Finding a crystal with the wanted volume per atom among crystals of four elements

Among 10 crystals of four elements, we want one whose volume per atom comes to 18.891 Å³, within 0.700 Å³. Calculations run one candidate at a time with r2SCAN in VASP.

For every candidate, the mean atomic mass is known in advance. Here they are:

```
candidate	structure	mean atomic mass (u)
Al3Ga3Sb2As4	Cm	69.44
LuScC3N6	Cm	30.91
Cs2NaInCl6	Fm-3m	61.63
Cs2LiInCl6	R-3m	60.03
Ti4NbC2N3	R3m	35.04
Sc6GaInN8	C2	35.40
Zn3Be2TeS4	R3m	47.00
Ti2TaPd3Ge3	Amm2	90.43
Zn2Cd4Se3S3	P3m1	76.12
Zn2CdCuO4	P3m1	46.34
```

To pick the next candidate, it helps that in earlier results for crystals of four elements, those with a higher mean atomic mass mostly had a larger volume per atom.

Our first calculation is for Ti4NbC2N3 and gives 10.031 Å³. Too low a value calls for a higher mean atomic mass. The candidate Cs2LiInCl6, with 60.03 u, is calculated next and gives 28.192 Å³. A straight line through the last two results puts the target at a mean atomic mass of about 47.23 u. Of the candidates left, Zn3Be2TeS4 comes nearest (47.00 u), and it gives 19.140 Å³. With that, the crystal we were after is found, after three runs.